**Setting the biaxial strain in the (001) plane so that Ba2ZrSnO6 (Fm-3m) has the required band gap**

Problem: at which biaxial strain in the (001) plane does the band gap of Ba2ZrSnO6 (Fm-3m) reach 5.34 eV, to within 0.03 eV? This is answered by calculations with HSE06@PBE in GPAW. Structural relaxation had been carried out beforehand with PBE. The runs are restricted to -1, 0, +1 and +2 %, and no other settings are available.

Starting at 0 %, the calculation gives 5.52 eV.

The value is above the target. With a single run the direction is unknown, so we try +2 %, which gives 5.15 eV.

A straight line through the two latest results meets the target near +1.0 %, so the next run is at +1 %: 5.34 eV.

That is close enough to the target, so we stop here.

Below is a summary of every run, listed in the order in which it was done.

| strain (%) | band gap (eV) |
|---|---|
| 0 | 5.52 |
| 2 | 5.15 |
| 1 | 5.34 |